A crystal with a chosen density among crystals that contain iron

Among 11 crystals that contain iron, we look for one with a density of 5.05 g/cm³, within 0.20 g/cm³. Each candidate is calculated in turn with PBEsol in VASP 6.6.1.

Below, the mean atomic mass is listed for each candidate. These values are already known.

```
candidate    structure  mean atomic mass (u)
Cr2FeS4         spinel                 41.15
ZnCrFeNi          P4mm                 57.98
Li2FeCoO4         C2/m                 24.08
MnFe2Pd5Pt2       P4mm                108.89
NbFeO4            Cmcm                 35.46
Fe3Co2Ni         P-3m1                 57.35
MnFeSO             R3m                 39.71
MnFeNi3Cu3       P-4m2                 59.69
LiLa2FeO6          R-3                 43.66
Fe3Ni            Fm-3m                 56.56
Fe2CoCu           Cmcm                 58.54
```

Among crystals that contain iron, a higher mean atomic mass has mostly gone with a higher density in earlier results, and the search uses this. The calculation for MnFeNi3Cu3, the first candidate, gives 8.85 g/cm³. The last value is too high. A lower mean atomic mass points to Li2FeCoO4, at 24.08 u, which gives 5.03 g/cm³. That settles the search: this crystal is the one wanted.